# Matching a required band gap within a set of crystals that contain arsenic

Among 14 crystals that contain arsenic, a crystal with a band gap of 1.79 eV (tolerance 0.06 eV) was sought. Each candidate was calculated in turn with r2SCAN+D3(BJ) in VASP 6.6.1. The crystal structures had been relaxed with PBEsol beforehand.

The table below gives the known mean atomic mass for every candidate.

```
candidate,mean atomic mass (u)
Ga2In4Sb3As3 (Amm2),99
Al3Ga3Sb2As2P2 (Pc),62
Cu2PbAsP (P4mm),88
Ga5As3P2 (Cm),64
Al6As5P (Cm),47
Al2In3As4P (Cm),73
Al2InAsP2 (Imm2),51
Si3As4 (P31c),55
Al5Sb4As (R3m),70
GaIn2SbAs2 (P3m1),95
Al3Ga3Sb2As4 (P3m1),69
Na3SbAs2I2 (Fmm2),74
Al3Sb2As (I-4m2),67
Al5GaSb2As4 (P3m1),62
```

The candidates were ordered using a trend found in earlier results for crystals that contain arsenic: those with a higher mean atomic mass mostly had a smaller band gap. A first calculation for Al3Sb2As returned 1.33 eV. The value was below the target. Al2InAsP2 followed, with a lower mean atomic mass of 51 u, and yielded 1.53 eV. To bring the value up, a lower mean atomic mass was needed. Al6As5P, at 47 u, was calculated and returned 1.80 eV. This crystal satisfied the criterion, and the search was closed.